This part of the work searches over pressure for Zn4GaCdOs2 (R-3m) until its lattice parameter a matches 4.2651 Å to within 0.0070 Å, using PBE calculations in VASP. For now, the set of settings we can run is limited to 0, 4, 8 and 16 GPa.

At 4 GPa, the starting point, the result is 4.3531 Å. Our current value is too high, and pressure usually shortens the lattice parameters. That tells us which side to search, so the next setting was 16 GPa, giving 4.2615 Å.

That result falls inside the tolerance, which completes the search. If we interpolate between the runs, a value of exactly 4.2651 Å corresponds to about 15.53 GPa.